The task is to find the biaxial strain in the (001) plane that brings the mean nearest-neighbour distance of TiWO4 (C2/m) to 1.946 Å within 0.001 Å. To this end, calculations were performed with PBE in VASP 6.6.1. It should be noted that results can be obtained only at -1.5, -1, -0.5 and 0 %.

The initial run was made at 0 % and produced 1.964 Å.

Because stretching a crystal usually moves its atoms apart, a value that is too high indicates which side of the range to pursue. The run at −0.5 % was chosen on that basis and yields 1.960 Å.

As the last step did not go far enough, though in the right direction, the next setting was −1 %. It produced 1.954 Å.

A linear estimate from the last two results places the target at about −1.67 %. The run was made at −1.5 %, the closest setting available, and yielded 1.946 Å.

The result is within the tolerance, so no further runs are required.